Which biaxial strain in the (001) plane brings the mean nearest-neighbour distance of InTe (rock salt) to 3.02 Å? We accept results within 0.01 Å. Each run is done with CP2K at the PBEsol level. Runs can be done at -3.6, -2.4, -1.2 and 0 % and nowhere else. Any answer has to come from one of these settings.

At 0 %, the first calculation gives 3.09 Å. The search stands at a value that is too high. It is known that stretching a crystal usually moves its atoms apart. Following that, the next setting is −2.4 %. It gives 3.02 Å. This matches 3.02 Å within the tolerance. No further runs are needed.